Which of 12 crystals that contain tantalum reaches a density of states near the Fermi level of 1.52 states/eV per atom, within 0.03 states/eV per atom? We answer by computing candidates in turn with PBE in SIESTA 5.4.2.

Earlier calculations give the mean nearest-neighbour distance of each candidate, as listed below.

```
candidate  structure  mean nearest-neighbour distance (Å)
HfTa           P-3m1                                3.038
ZrHfTaN3        P3m1                                2.243
TaAgW2          Cmm2                                2.750
Ta2V3Mo3        Pmm2                                2.661
ZrTaMn          Imma                                2.724
TaAlCo2       P4/mmm                                2.533
Ta2Nb2VN5       C2/m                                2.150
Ta2CuRu       I4/mmm                                2.777
TaAl          P4/mmm                                2.835
TaB             Cmcm                                2.153
TiTaC2        P4/mmm                                2.199
Ca2TaBiO6     P4/mmm                                2.225
```

Previous results on crystals that contain tantalum indicate that the density of states near the Fermi level is mostly higher where the mean nearest-neighbour distance is larger. The search relies on this trend.

The search begins with ZrTaMn. Its density of states near the Fermi level is 0.77 states/eV per atom. Since the value is below the target, we try HfTa, with a larger mean nearest-neighbour distance of 3.038 Å. This gives 1.52 states/eV per atom. This lies within the tolerance, so this crystal is the one looked for.